The target is a lattice parameter c of 14.073 Å for MgZnSn2O6 (R3), with a tolerance of 0.010 Å. The pressure is varied, and each setting is calculated with rigid-ion Morse in LAMMPS. Only the values 0, 2, 4, 6 and 8 GPa can be sampled in the calculations.

The search begins at 0 GPa, which gives 14.161 Å.

The value is too high at this point. We moved to 4 GPa, since pressure usually shortens the lattice parameters. The new value is 14.003 Å.

A linear estimate from the last two runs puts the target near 2.2 GPa. The closest setting is 2 GPa. It gives 14.078 Å.

This is within the tolerance of the target. The search ends here.